Finding the biaxial strain in the (001) plane that gives Na2Si2O5 (Ccc2) a target minimum direct gap

Target: a minimum direct gap of 4.432 eV ± 0.004 eV for Na2Si2O5 (Ccc2). The setting varied is biaxial strain in the (001) plane, and each run is a PBE calculation in VASP 6.6.1. The available settings are limited to -0.5, 0, +0.5 and +1 %.

Run 1 is at 0 % and gives 4.459 eV. Being too high, the first result leaves the direction open. A second run at +1 % returns 4.401 eV.

Drawing a straight line through the last two results puts the target near +0.47 %. At +0.5 %, the nearest setting available, the value is 4.431 eV. That lies close enough to 4.432 eV, and the search stops after three runs.